To find the strain along [010] under uniaxial stress giving MoP2 (C2/m) a density of 6.065 g/cm³ (tolerance 0.008 g/cm³), a series of PBEsol calculations was carried out in VASP. Runs can be carried out at -2, -1, 0, +1 and +2 %, and nowhere in between.

At +2 %, the first calculation gives 6.028 g/cm³. At this stage the result is too low. It is known that stretching a crystal usually lowers its density, so the search moved to +1 %, which gave 6.068 g/cm³.

This meets the target within the tolerance, so the search is complete after two runs. An interpolation between the runs puts the point of exactly 6.065 g/cm³ at roughly +1.07 %.